### Screening crystals of space group P6/mmm for a target Young's modulus

Which of 11 crystals of space group P6/mmm has a Young's modulus of 380.8 GPa, within 20.0 GPa? The Young's modulus is calculated for one candidate at a time with LDA in GPAW. Values of the volume per atom, known from earlier calculations, are listed for all candidates below.

| candidate | volume per atom (Å³) |
|---|---|
| Zr | 21.4 |
| WB2 | 8.5 |
| ScB2 | 9.6 |
| Li2Pt | 12.8 |
| LaCu2 | 19.2 |
| LaGa2 | 22.6 |
| Hf | 20.7 |
| Li2Zn | 13.9 |
| Ti | 15.8 |
| LuB2 | 10.6 |
| TaB2 | 8.8 |

Previous calculations on crystals of space group P6/mmm show that a lower Young's modulus is mostly found together with a larger volume per atom. The next candidate is chosen with this in mind.

The first candidate is TaB2, with a Young's modulus of 554.9 GPa. Since the value exceeds the target, the next candidate has a larger volume per atom. This is Li2Zn (13.9 Å³), which yields 54.8 GPa. On a linear estimate from the last two results, a volume per atom of roughly 10.6 Å³ is required. The nearest remaining candidate is LuB2, at 10.6 Å³, which yields 439.8 GPa. The result is too high, so a crystal with a larger volume per atom is taken next: Li2Pt, with a volume per atom of 12.8 Å³. It gives 90.1 GPa. Result: no crystal found. Judging by the results so far and the rule that guided the search, the volume per atom of the sought crystal is expected to lie between 10.6 Å³ and 12.8 Å³. No untried candidate lies in this interval. The closest result was 439.8 GPa, for LuB2.